The question is which of 10 crystals that contain aluminium has a formation energy within 0.10 eV/atom of -3.10 eV/atom. Calculations with PBE+U in VASP 6.6.1 are made for one candidate after another.

The table below gives the known mean atomic mass for every candidate.

| candidate | structure | mean atomic mass (u) |
|---|---|---|
| Mg4AlFeO7 | P6_3/mmc | 22.5 |
| Gd3AlNi8 | P6_3/mmc | 80.7 |
| EuAlClF4 | Pmmn | 41.5 |
| Li2AlCoF7 | Imma | 21.2 |
| Cs2Cr2Al2O7 | Imm2 | 41.2 |
| Eu2Al5Ag5 | Pmmm | 81.5 |
| Mn2AlF9 | C2/c | 25.7 |
| EuAl2Fe3 | P6/mmm | 62.2 |
| Gd6Al23B | I4/mmm | 52.5 |
| VAl2Co3O8 | R-3m | 29.3 |

Earlier results for crystals that contain aluminium point to a relation between mean atomic mass and formation energy. A higher mean atomic mass mostly comes with a higher formation energy. The search is guided by this relation.

1. The first candidate is Cs2Cr2Al2O7. Its formation energy comes out as -2.27 eV/atom.
2. Since the result lies above the target, a crystal with a lower mean atomic mass is taken next: VAl2Co3O8, at 29.3 u, which gives -2.30 eV/atom.
3. Since the result is too high, Li2AlCoF7 is chosen next for its lower mean atomic mass of 21.2 u. It yields -3.15 eV/atom.

With this result, the target of -3.10 eV/atom is met within the tolerance. The crystal sought has thus been found.